# Search among crystals that contain cadmium for a target volume per atom

This entry searches 14 crystals that contain cadmium for one with a volume per atom of 18.55 Å³, within 0.80 Å³. Candidates are calculated one by one with RPBE in SIESTA.

Candidates and their known mean atomic mass:

| candidate | mean atomic mass (u) |
|---|---|
| CdPbTeSe (P3m1) | 131.5 |
| RbCdF3 (cubic perovskite) | 51.0 |
| ZnCdO2 (P3m1) | 52.4 |
| Cd7Se5S2 (Immm) | 89.0 |
| Ti2MnCdO6 (R-3) | 35.9 |
| Cd2HgS3 (P6_3mc) | 86.9 |
| CdHgSeS (P3m1) | 106.0 |
| Cd3Pb3Te3SeS2 (Cm) | 123.7 |
| La2CdSi (Amm2) | 104.6 |
| SrCd (CsCl type) | 100.0 |
| Cd2SeS (P-4m2) | 84.0 |
| CdGeN2 (P3m1) | 53.3 |
| CdZnS2 (P-4m2) | 60.5 |
| La2CdSn (Amm2) | 127.2 |

For crystals that contain cadmium, mean atomic mass and volume per atom mostly rise together: a higher mean atomic mass, a larger volume per atom. This guides which candidate comes next. Starting with Cd3Pb3Te3SeS2 gives a volume per atom of 29.62 Å³. Too high, so the search moves to a lower mean atomic mass. Cd2SeS has 84.0 u and gives 28.49 Å³. The result is above the target. RbCdF3 has a lower mean atomic mass (51.0 u) and is tried next. It gives 18.83 Å³. This is the crystal searched for. The search ends.